Lattice parameter c of BN (P6_3/mmc) as a function of pressure

For BN (P6_3/mmc), the pressure is sought at which the lattice parameter c equals 6.27 Å to within 0.05 Å. The runs are done with GFN1-xTB in tblite 0.8.0. Runs are available only at 0, 1.5, 3 and 4.5 GPa.

The first run, at 0 GPa, gives 6.76 Å.

So far the value was too high. The next setting, 3 GPa, lies on the side indicated by the fact that pressure usually shortens the lattice parameters. Its result was 5.99 Å.

By a straight line through the two latest values, the target lies at about 1.9 GPa. At 1.5 GPa, the nearest setting, the result is 6.24 Å.

This lies within the tolerance of the target, so the search ends.